## Search among crystals of space group P2_1/c for a set Debye temperature

Using UPET with PET-OMAD-S, we calculate the Debye temperature of 9 crystals of space group P2_1/c one by one until one comes to 284 K, within 20 K. The table lists the volume per atom for each candidate, taken from earlier calculations.

| candidate | volume per atom (Å³) |
|---|---|
| ZrS2 | 19.80 |
| ZrO2 | 11.61 |
| LiScTe4 | 27.94 |
| MgBeTe4 | 25.21 |
| FeAsS | 13.91 |
| PdPtTe4 | 23.84 |
| TiO2 | 9.53 |
| OsP4 | 15.27 |
| HfO2 | 11.33 |

The choice is guided by earlier results for crystals of space group P2_1/c: where the volume per atom is larger, the Debye temperature is mostly lower. The first candidate is FeAsS, and its Debye temperature comes out as 566 K. The result exceeds the target. We move to a larger volume per atom and take PdPtTe4 (23.84 Å³), which yields 170 K. A linear estimate from the last two results gives a volume per atom of about 20.98 Å³. The closest remaining candidate is ZrS2, at 19.80 Å³, which yields 351 K. Status: no match found. The rule guiding the search, together with the results so far, puts the required volume per atom between 19.80 Å³ and 23.84 Å³. None of the candidates not yet computed lies there. Closest result: ZrS2, with 351 K.